The question addressed by these PBE calculations in the unnamed code is at which uniaxial strain along z the volume per atom of LiCl (rock salt) equals 16.91 Å³, within a tolerance of 0.03 Å³. Runs can be performed at -3, -2.5, -2, -1.5, -1, -0.5, 0, +0.5, +1, +1.5, +2, +2.5 and +3 %, and at no settings in between.

The first run, at -1.5 %, gives 16.82 Å³. At this point the result is too low. It is known that stretching a crystal usually gives it more volume. This points the search toward +0.5 %, where the value is 17.16 Å³. A straight line through the last two runs reaches the target at about -0.97 %. The nearest available setting is -1 %, which gives 16.91 Å³. That value is close enough to the target of 16.91 Å³, and no further runs are needed.